At which strain along [100] under uniaxial stress does the uniaxial stress of Mn3ZnAl5Cu3 (P4mm) come to 1.04 GPa, within 0.20 GPa? This was determined from PBEsol calculations in VASP 6.6.1. Within this study, runs can be made at -1.6, -0.8, +0.8 and +1.6 % and at no other setting.

Our initial setting of -1.6 % gives -2.34 GPa.

At this stage the result was too low. It is known that more stretching needs more tensile stress, so +0.8 % was chosen next, giving 1.13 GPa. Since this result is within the tolerance, no further runs were needed. In total, the search took two runs.